The aim is to find the pressure at which BeTe (zinc blende) has a minimum direct gap of 3.53 eV, within 0.01 eV. Each run is a PBEsol calculation in VASP. Runs can only be done at 0, 2, 4 and 6 GPa.

The first run, at 0 GPa, gives 3.59 eV. The first run used a setting at one end of the range, and its result was too high. Only settings on one side of it remain. The next run uses 4 GPa and gives 3.53 eV. This is within the tolerance. The search is complete.